# In search of the right biaxial strain in the (0001) plane: the volume per atom of Zn2AlInO5 (P6_3/mmc)

The aim here is to find the biaxial strain in the (0001) plane at which Zn2AlInO5 (P6_3/mmc) attains a volume per atom of 11.76 Å³, to within 0.02 Å³. The answer comes from calculations with WC, run in SIESTA. Within this study, a crystal can be computed at -1, 0, +1 and +2 % only.

A first calculation at 0 % yields 11.48 Å³. It is well established that stretching a crystal usually gives it more volume. As the current result was too low, the setting +1 % was the sensible next choice, and it returned 11.61 Å³.

On a linear estimate from the last two runs, the target lies near +2.2 %. The nearest setting on offer is +2 %, with a result of 11.75 Å³. This meets the target within the tolerance, and three runs were needed in all.